Calculations with PET-OMat-S in UPET 0.3.1 were used to locate the share of Ti replaced by Hf at which the mean nearest-neighbour distance of Ti3VO8 (C2/m) came to 1.9772 Å, within 0.0040 Å. Only the settings 0, 33.3, 66.7 and 100 % were available for the calculations.

The first run, at 33.3 %, gave 1.9677 Å. The result fell short of the target. Since one run could not indicate the direction, a further run followed at 100 %, which gave 2.0218 Å.

Since the target fell between the values obtained at 33.3 % and 100 %, an intermediate run at 66.7 % followed and yielded 1.9878 Å. No available setting met the target. The target of 1.9772 Å lay between the results for 33.3 % and 66.7 %, which are neighbouring settings, but neither result fell within the tolerance. The closest was 33.3 %, with 1.9677 Å. Linear interpolation between the two results placed the target at about 49 %.

The runs described above were made in the order shown below.

| share replaced (%) | mean nearest-neighbour distance (Å) |
|---|---|
| 33.3 | 1.9677 |
| 100 | 2.0218 |
| 66.7 | 1.9878 |